At which pressure does NiCu2Ag3Sn2 (R3m) have a density of 11.06 g/cm³? A deviation of up to 0.05 g/cm³ is accepted. The search uses LDA calculations run in CP2K 2026.2. Runs are possible only at the following settings: 0, 4, 8, 12 and 16 GPa.

Run 1: 0 GPa. Result: 10.01 g/cm³. The last result was too low. It follows from physics that pressure raises the density. The search accordingly proceeds to 4 GPa. The run gives 10.31 g/cm³.

The result moved toward the target but did not reach it. So the search continues to 12 GPa. It gives 10.81 g/cm³. The last two results define a straight line. It meets the target near 16.0 GPa. The next run is at 16 GPa, the nearest available setting, and gives 11.03 g/cm³. This value is within the tolerance around the target of 11.06 g/cm³. The search is complete after four runs.